For Pb2SeS (P4/mmm), the biaxial strain in the (001) plane is to be found at which the volume per atom equals 29.56 Å³ within 0.07 Å³. Runs are made with MACE-MPA-0 in MACE 0.3.16. Only the settings -1.5, -0.75, 0, +0.75 and +1.5 % can be used for runs.

Starting at 0 %, the calculation yields 28.83 Å³. The current value being too low, the next setting is taken on the side indicated by the fact that stretching a crystal usually gives it more volume. At +1.5 %, 29.55 Å³ is found. The result agrees with the target, 29.56 Å³, to within the tolerance. The search is therefore stopped.